For AlAs (wurtzite), the share of As replaced by P yielding a lattice parameter a of 3.98 Å to within 0.01 Å is sought. PBEsol calculations with GPAW 26.7.0 are used for this purpose. The search was confined to the discrete settings 0, 25, 50, 75 and 100 %.

A value of 3.87 Å results from the initial calculation at 100 %. The value from the first run at an extreme setting was found to be too low, which left settings on one side only. 75 % was taken next and gave 3.90 Å. From a straight line through the two most recent results, the target is expected at about 8 %. At 0 %, the nearest available setting, 4.01 Å is obtained. Linear estimation based on the last two runs gives a setting of about 20 %. The run at 25 %, the closest available, results in 3.98 Å. The tolerance is therefore satisfied, and the search was completed after four runs.